# Mo2SeS3 (P-3m1): minimum direct gap controlled by biaxial strain in the (0001) plane

Which biaxial strain in the (0001) plane gives Mo2SeS3 (P-3m1) a minimum direct gap of 1.374 eV, to within 0.020 eV? PBE+D3(BJ) runs in VASP 6.6.1 settle this. Runs are possible only at the following settings: 0, +1, +2 and +3 %.

The search starts at +1 %, which gives 1.471 eV. The result exceeds the target. A second run, at +3 %, shows the direction and gives 1.272 eV. By a straight line through the last two points, the target lies at about +2.0 %. +2 % is nearest and gives 1.367 eV. This matches the target of 1.374 eV within the tolerance, so the search ends after three runs.

The runs above, listed in the order in which they were carried out:

| strain (%) | minimum direct gap (eV) |
|---|---|
| 1 | 1.471 |
| 3 | 1.272 |
| 2 | 1.367 |